### Selecting a crystal from crystals that contain aluminium by its band gap

The question in this part is which of 12 crystals that contain aluminium has a band gap of 0.94 eV, within 0.10 eV, where the band gap is calculated for one candidate at a time with HSE03 in the unnamed plane-wave code. All calculations were done on structures that had previously been relaxed with PBEsol. The mean atomic mass of every candidate is already known and is listed in the table below.

```
candidate           mean atomic mass (u)
AlFeO3 (R32)                        26.2
AlIn6Sb4P3 (R3m)                    92.6
Al2In2Sb3As (Cmm2)                  90.5
AlCuC2O6 (R-3)                      21.1
Sc4AlGaIn4N10 (Pm)                  43.8
AlGaInAs3 (C222_1)                  72.7
Sc2AlIn2N5 (R3m)                    41.7
Al6Sb3As2P (P3m1)                   59.0
AlIn2As3 (P3m1)                     80.2
SrCeAlO4 (I4mm)                     45.5
AlGa5SbN5 (P3m1)                    47.3
SrLaAlO4 (I4mm)                     45.4
```

Among crystals that contain aluminium, previous results suggest that when the mean atomic mass is higher, the band gap is mostly smaller, so this relation was used to select candidates. I started with Sc2AlIn2N5, and its band gap comes out as 2.78 eV. Because the last result is too high, AlGaInAs3 was taken next, as its mean atomic mass of 72.7 u is higher, and the calculation gives 1.26 eV. A straight line through the last two results puts the target at a mean atomic mass of about 79.2 u. Of the remaining candidates, AlIn2As3 comes closest with 80.2 u, and it gives 0.89 eV. As this falls within the allowed deviation from 0.94 eV, this crystal is the one that was sought, and the search stopped here.